# The strain along [001] under uniaxial stress at which Ga4SnSe7 (Pc) reaches a given uniaxial stress

The runs below search for the strain along [001] under uniaxial stress that gives Ga4SnSe7 (Pc) a uniaxial stress of -0.240 GPa, allowing 0.050 GPa either way. They were done with PET-OMAD-S in UPET. The data set contains runs for -1, -0.5, +0.5 and +1 %, and for no other settings.

A first run is made at -1 %. It gives -0.464 GPa. Because more stretching needs more tensile stress, a value that is too low tells us which side to search next. The next setting is +0.5 %, with a result of 0.225 GPa. From a straight line through the last two points, the target lies at about -0.51 %. The run at -0.5 %, which is closest to that, gives -0.233 GPa. The result is within the tolerance, so the search stops here.